A search was undertaken among 16 crystals that contain platinum for a degree of spin polarisation near the Fermi level of 23.9 %, within 2.0 %. Candidates are treated individually, with rev-vdW-DF2 in VASP 6.6.1. The mean nearest-neighbour distance of each candidate is known from earlier calculations and is listed below.

```
candidate     structure  mean nearest-neighbour distance (Å)
TiVPtSe6           P3m1                               2.5344
VPtSe2S2          P-3m1                               2.4634
TiPtTe2Se2        P-3m1                               2.6496
Ni2Pt            I4/mmm                               2.5094
MnPtTeS             R3m                               2.3685
PtReTe4            P2/m                               2.6909
MnPtGe         P4_2/mmc                               2.5835
MnPt3        Cu3Au type                               2.7600
MnPtAs         P4_2/mmc                               2.6102
MnPtBi         P4_2/mmc                               2.7831
NiPt3        Cu3Au type                               2.7266
VPt2Se3S3          P3m1                               2.4562
CrPtTeS             R3m                               2.3527
ZrPtMoSe6            R3                               2.5769
VPtSe4            P-3m1                               2.5249
Cr2PtTe4Se2        P3m1                               2.6220
```

The choice among the candidates draws on earlier results for crystals that contain platinum, in which those with a larger mean nearest-neighbour distance mostly have a lower degree of spin polarisation near the Fermi level. The first candidate is ZrPtMoSe6, whose degree of spin polarisation near the Fermi level comes out as 66.0 %. Since the value exceeds the target, the next candidate was chosen with a larger mean nearest-neighbour distance. This is MnPtBi, at 2.7831 Å, and the result was 22.2 %. This identifies the crystal sought, and no further candidates need to be examined.